Goal: one of 8 crystals of space group P3m1 with a Fermi velocity of 4.4 ×10⁵ m/s, within 0.1 ×10⁵ m/s. Candidates are calculated singly with PBE in GPAW 26.7.0. The mean atomic mass of all candidates is known beforehand. It is given in the following table.

```
candidate  mean atomic mass (u)
Hg2BiBr                     173
TaSiC2                       58
WMoN2                        77
Hf2GeSn                     137
PtTeS                       118
MoGeSnC                      75
AgPd                        107
HfPbSbN                     130
```

The choice follows what earlier results show for crystals of space group P3m1, namely that the Fermi velocity tends to rise with the mean atomic mass.

I start with MoGeSnC, which gives 4.0 ×10⁵ m/s. Below the target. A crystal with a higher mean atomic mass comes next, WMoN2 with 77 u, giving 3.5 ×10⁵ m/s. With WMoN2 the result went the wrong way, which shows that the mean atomic mass is not the only factor. I carry on. A higher mean atomic mass should raise the value, so we try AgPd (107 u) and find 4.2 ×10⁵ m/s. From the last two results, a linear estimate puts the target at a mean atomic mass of about 116 u. Among the remaining crystals, PtTeS is closest with 118 u. It gives 4.4 ×10⁵ m/s. This meets the target: PtTeS has 4.4 ×10⁵ m/s, found in four runs.